## Which biaxial strain in the (0001) plane gives Al2SeS (P3m1) the wanted mean nearest-neighbour distance

This search sought the biaxial strain in the (0001) plane giving Al2SeS (P3m1) a mean nearest-neighbour distance of 2.398 Å, within 0.001 Å. All runs used PBE+D3(BJ) with VASP 6.6.1. Runs were possible only at -0.8, 0, +0.8 and +1.6 %.

The search started at 0 %, which gave 2.382 Å. The last value came out too low. As stretching a crystal usually moves its atoms apart, the appropriate side was clear, and +0.8 % produced 2.390 Å.

A straight line through the last two runs reached the target at about +1.60 %. The nearest available setting, +1.6 %, gave 2.398 Å. The result fell inside the tolerance, so no further runs were made. The search took three runs.